The search concerns YSc2InN4 (P4mm) and asks which pressure brings its mean nearest-neighbour distance to 2.227 Å, within 0.002 Å. The answer is obtained from MACE-MPA-0 calculations in MACE. Calculations are available only at 0, 2.5, 5 and 7.5 GPa.

A first calculation at 2.5 GPa yields 2.240 Å. The value obtained so far is too high. Since pressure usually brings the atoms closer together, the next setting is 7.5 GPa, which gives 2.224 Å. The target is now bracketed by the runs at 2.5 GPa and 7.5 GPa. A run at 5 GPa, between these two settings, gives 2.232 Å. No available setting meets the target. The results for the adjacent settings 5 GPa and 7.5 GPa bracket 2.227 Å, yet both fall outside the tolerance. The nearest result is that of 7.5 GPa, namely 2.224 Å, and a straight line between the two results reaches the target at roughly 6.6 GPa.